Matching a target minimum direct gap across crystals that contain oxygen

This page follows a search among 12 crystals that contain oxygen for a minimum direct gap of 2.751 eV, within 0.200 eV. Each candidate gets its own r2SCAN calculation in VASP.

Below, each candidate comes with its known mean atomic mass.

| candidate | structure | mean atomic mass (u) |
|---|---|---|
| BaSrZr2O6 | Cmcm | 50 |
| SrZrO3 | cubic perovskite | 45 |
| Hf2SnPbO6 | P4/mmm | 78 |
| Li2MgC2O6 | R-3 | 14 |
| NbPb2BiO6 | Amm2 | 81 |
| CdTiO3 | Pmc2_1 | 42 |
| ScAl2BiO6 | P4/mmm | 40 |
| KTi2BiO6 | Fm-3m | 44 |
| Li2GaInO4 | C2/m | 33 |
| Mg3ZnO4 | R-3m | 25 |
| PNO | Cc | 20 |
| LaGaAu2O4 | C2/m | 83 |

Earlier results for crystals that contain oxygen suggest a rule of thumb. If the mean atomic mass is higher, the minimum direct gap is mostly smaller, and this steers the search.

1. We start with Mg3ZnO4, which gives 4.139 eV.
2. Since the value is too high, we try KTi2BiO6, which has a higher mean atomic mass (44 u). It gives 2.135 eV.
3. From the last two points, a straight line gave about 38 u for the mean atomic mass at the target. ScAl2BiO6, with 40 u, was nearest among those left and gave 2.826 eV.

This crystal matches the target of 2.751 eV, and the search ends.